This search looks for a crystal with a shear modulus of 36.0 GPa, within 3.0 GPa, among 10 crystals of space group Cm. Each candidate is calculated separately with PET-OMAD-S as implemented in UPET.

The candidates and their volume per atom, known from earlier calculations, are as follows.

```
candidate	volume per atom (Å³)
AlGaInAs3	24.5
AlGaIn2Sb4	31.7
Y2ScAlGaIn3N8	11.9
WMo2Si5Ge	13.6
Ga4SbAs2P	23.4
AlGa5As6	22.8
TaNb2Al7Cu	15.6
Mg4Cd2Te3Se2S	29.4
Si10GeSn	21.2
YScIn2N4	12.7
```

For crystals of space group Cm, earlier results indicate that the shear modulus is mostly lower where the volume per atom is larger. This trend is used to select the next candidate.

The search begins with TaNb2Al7Cu, which gives 75.8 GPa. The result is too high. The next candidate therefore has a larger volume per atom: Si10GeSn, at 21.2 Å³, which gives 44.1 GPa. From the last two results, a linear estimate locates the target at a volume per atom of about 22.6 Å³. AlGa5As6, at 22.8 Å³, is the closest candidate left and gives 35.8 GPa. This lies within the tolerance, which identifies this crystal as the one sought.